### Looking among crystals of three elements for one with the wanted effective electron mass

Using WC in SIESTA, the effective electron mass of 11 crystals of three elements is calculated one at a time until one comes to 0.423 mₑ, within 0.050 mₑ. Before these calculations, the structures had been relaxed with PBE.

We already have the band gap of each candidate from earlier calculations. I have listed them here:

| candidate | band gap (eV) |
|---|---|
| Mn2CdO4 (Fddd) | 0.816 |
| SrMn2O4 (Fddd) | 1.812 |
| GaBP2 (P3m1) | 0.328 |
| Sc2InN3 (Immm) | 1.070 |
| BiSbO4 (I4_1/a) | 2.129 |
| Al2Ga3As5 (I-4m2) | 0.723 |
| K2Pd3Te4 (Fddd) | 0.320 |
| MgZn7O8 (Pm) | 1.063 |
| MgMn2O4 (Fddd) | 0.960 |
| Zn5Te3Se2 (R3m) | 0.569 |
| CaMn2O4 (Fddd) | 1.465 |

The choice was guided by earlier results for crystals of three elements, where those with a larger band gap mostly had a larger effective electron mass.

1. The first candidate was MgMn2O4, with an effective electron mass of 0.979 mₑ.
2. The result lies above the target. The next candidate was K2Pd3Te4, with a smaller band gap of 0.320 eV, and it gave 0.446 mₑ.

That matches the target of 0.423 mₑ within the tolerance, so this is the crystal I was looking for. It took two runs to find it.